Calculations with PBEsol in GPAW were run to find the strain along [0001] under uniaxial stress that brings the volume per atom of HfN (NiAs type) to 11.359 Å³, within 0.008 Å³. At present, runs can be set up at -2.25, -1.5, -0.75 and 0 % only.

With the first setting, 0 %, the value is 11.460 Å³. Because stretching a crystal usually gives it more volume, a value that is too high calls for a move toward -0.75 %. The run there gives 11.406 Å³. The last two runs, joined by a straight line, point to about -1.40 %. Taking the nearest setting, -1.5 %, gives 11.354 Å³. With this, the search is complete after three runs.